KNbS3 (R3m): finding the strain along [0001] under uniaxial stress that gives a chosen transverse strain

We seek the strain along [0001] under uniaxial stress at which the transverse strain of KNbS3 (R3m) comes to −0.302 %, within 0.030 %. Each run is a calculation with PBE in GPAW 26.7.0. The available runs are limited to -1.5, -0.75, +0.75 and +1.5 %.

We begin at −1.5 %. The result is 0.352 %. The value so far is too high. It is known that a crystal that is stretched in one direction usually shrinks across it. The next setting is therefore +0.75 %, on the side this points to. It gives −0.164 %. By a linear estimate, the target lies at about +1.35 %. The closest setting we can use is +1.5 %, which gives −0.321 %. With this result the target is met within the tolerance. In total the search took three runs.

The table below lists all runs described above in the order in which they were made.

| strain (%) | transverse strain (%) |
|---|---|
| −1.5 | 0.352 |
| 0.75 | −0.164 |
| 1.5 | −0.321 |